The aim is to find the biaxial strain in its plane at which ZrPI (single layer) has a mean nearest-neighbour distance of 2.737 Å, to within 0.001 Å. Calculations use PET-MAD-S 1.6 in UPET. Only the settings 0, +1, +2 and +3 % can be used.

We start at 0 %. The result is 2.711 Å. So far the value is too low. We know that stretching a crystal usually moves its atoms apart. The search therefore moves to +2 % and obtains 2.728 Å.

From a straight line through the last two points, the target lies at about +3.1 %. The run at +3 % gives 2.737 Å. This value is within the tolerance of the target. The search took three runs in total.